The question was at which pressure TaAs (I4_1md) would have a volume per atom of 17.25 Å³, to within 0.03 Å³. Calculations with r2SCAN in the unnamed plane-wave code were used to answer it. The only settings at which runs could be carried out were 0, 0.9, 2.1, 4.5 and 9 GPa.

A first run was made at 0 GPa. It gave 17.34 Å³. At this point the value was too high. From physics, pressure lowers the volume per atom. Following this, 0.9 GPa was run next and gave 17.26 Å³. As this was close enough to 17.25 Å³, the search was finished.